Adjusting pressure to obtain a given lattice parameter a for Ta2NbCo9 (P4/mmm)

This section determines the pressure at which Ta2NbCo9 (P4/mmm) attains a lattice parameter a of 3.5844 Å, within 0.0030 Å, using PBE calculations carried out in CP2K. Calculations are available at 0, 5, 10 and 15 GPa and at no other settings.

The search opens with a run at 0 GPa, which gives 3.6265 Å. So far the result is too high. It is known that pressure usually shortens the lattice parameters, and this points the search toward 5 GPa. The value there is 3.6035 Å. A linear estimate from the last two results puts the target near 9.2 GPa. The closest setting that can be used is 10 GPa, where the result is 3.5826 Å. Since this falls within the tolerance, the search is complete.